# A search among films that contain barium for a chosen electron affinity

The question was which of 10 films that contain barium had an electron affinity of 1.430 eV, within 0.060 eV. The electron affinity was calculated for one candidate at a time with r2SCAN in VASP. Prior to these calculations, PBEsol had been used to relax the crystal structures. Earlier calculations had provided the band gap for every candidate. These values are given in the following table.

```
candidate	crystal structure	film	band gap (eV)
BaSrCl4(101)	P4/mmm	8.2 Å	5.93
BaSeO3(010)	P2_1/m	8.5 Å	3.96
Ba3ICl5(10-10)	–	14 Å, I at the surface	4.01
BaCSNCl(010)	P2_1/m	6.9 Å	4.28
Ba2Sn(010)	Pnma	11.1 Å	0.38
Ba2CuP2O8(001)	–	13 Å, O at the surface	1.36
BaSnS2(010)	P2_1/c	6.0 Å	2.31
BaTe(110)	rock salt	19.7 Å	1.54
Ba2Ca3Cl10(001)	–	10 Å, Ba at the surface	4.92
BaS2(001)	Cmcm	15.0 Å	1.15
```

For films that contain barium, a larger band gap had mostly coincided with a smaller electron affinity in earlier results, so candidates were selected with this in mind. The search began with Ba3ICl5(10-10), which gave 2.664 eV. This was too high, so a crystal with a larger band gap was tried next: BaSrCl4(101), with a band gap of 5.93 eV. It gave 1.456 eV. This crystal therefore matched the target of 1.430 eV, and the search was complete after two runs.